## Finding the shear strain between [11-20] and [1-100] that gives Li (hcp) a target mean nearest-neighbour distance

We search for the shear strain between [11-20] and [1-100] that sets the mean nearest-neighbour distance of Li (hcp) to 3.0429 Å within 0.0050 Å. Each run uses RPBE in SIESTA. Calculations are available only at 0, +1.8, +3.6 and +5.4 %.

The first run, at +1.8 %, gives 3.0518 Å. The first value is too high. To learn which way to move, we run at +3.6 %. This gives 3.0279 Å. Settings +1.8 % and +3.6 % are adjacent, and their results enclose the target of 3.0429 Å. Neither is within the tolerance. The search therefore ends without a match. The nearest result is 3.0518 Å, obtained with +1.8 %. Interpolation suggests about +2.5 %.